At what pressure does the density of GaInN2 (P3m1) come to 6.800 g/cm³, within 0.020 g/cm³? The runs below, done with PET-MAD-S 1.6 in UPET 0.3.1, answer this. I should say that runs are possible at 0, 2, 4, 6 and 8 GPa and at nothing in between.

At 0 GPa, the first calculation gave 6.565 g/cm³. Up to now the value is too low. It is known that pressure raises the density. Following that, the search moves on to 2 GPa, where the result is 6.646 g/cm³. Drawing a straight line through the last two results puts the target at roughly 5.8 GPa. The closest setting I could use was 6 GPa, and it gave 6.799 g/cm³. That meets the target within the tolerance, so there was no need to go further. In all, the search used three runs.

Here are all the runs described above, in the order I made them.

```json
[
  {"pressure (GPa)": 0, "density (g/cm³)": 6.565},
  {"pressure (GPa)": 2, "density (g/cm³)": 6.646},
  {"pressure (GPa)": 6, "density (g/cm³)": 6.799}
]
```